### Finding the strain along [001] under uniaxial stress that gives Ti3NiSi4 (Pm) the wanted density of states near the Fermi level

We want the strain along [001] under uniaxial stress that brings the density of states near the Fermi level of Ti3NiSi4 (Pm) to 0.501 states/eV per atom, allowing 0.005 states/eV per atom either way. Calculations with r2SCAN in VASP settle this. The crystal structures used here had been relaxed beforehand with PBE. The settings we can compute are limited to -1.5, -0.75, 0, +0.75 and +1.5 %.

The first run, at 0 %, gives 0.511 states/eV per atom. That is too high, and one run does not tell us which way to go, so we try a second run at -0.75 %. It gives 0.486 states/eV per atom. No available setting meets the target. The neighbouring settings -0.75 % and 0 % bracket 0.501 states/eV per atom, yet both miss the tolerance. Of the two, 0 % comes closest at 0.511 states/eV per atom, and linear interpolation puts the target at about -0.30 %.